Which of 13 crystals that contain bromine has a maximum zone-centre phonon frequency without LO shift of 117.3 cm⁻¹, within 9.0 cm⁻¹? Candidates are calculated one after another with PET-MAD-S 1.6, run in UPET. Values of volume per atom from earlier calculations are given for each candidate in the table below.

| candidate | structure | volume per atom (Å³) |
|---|---|---|
| Cs2AgAsBr6 | P4/mmm | 33.1 |
| KTiPBr2 | P-6m2 | 28.3 |
| K2AgBr3 | P-3m1 | 31.3 |
| CsTlBr2 | P-3m1 | 42.5 |
| SrCaAsBr | P4/mmm | 29.4 |
| AlCuBrN | I2_12_12_1 | 16.3 |
| In4Br3Cl | Cmmm | 30.5 |
| LaSeBr | Pnma | 28.0 |
| Cs3BrCl2 | P-6m2 | 44.3 |
| K2PbBr6 | P4/mnc | 34.1 |
| PdPtBr8 | Imm2 | 27.5 |
| K5Br2Cl3 | C2/m | 33.0 |
| CsSnI2Br | Pmmm | 43.8 |

Among crystals that contain bromine, a larger volume per atom has mostly gone with a lower maximum zone-centre phonon frequency without LO shift in earlier results. The choice is guided by this.

A first calculation, for Cs2AgAsBr6, gives 168.2 cm⁻¹.

Above target, so the next candidate has a larger volume per atom: K2PbBr6 at 34.1 Å³, giving 175.2 cm⁻¹.

The rule of thumb fails for K2PbBr6: its result lies further from the target. The volume per atom therefore does not decide alone. More candidates follow. To bring the result down, CsSnI2Br is calculated next, with a larger volume per atom of 43.8 Å³. It gives 110.6 cm⁻¹.

The target of 117.3 cm⁻¹ is met by this crystal. The search is complete after three runs.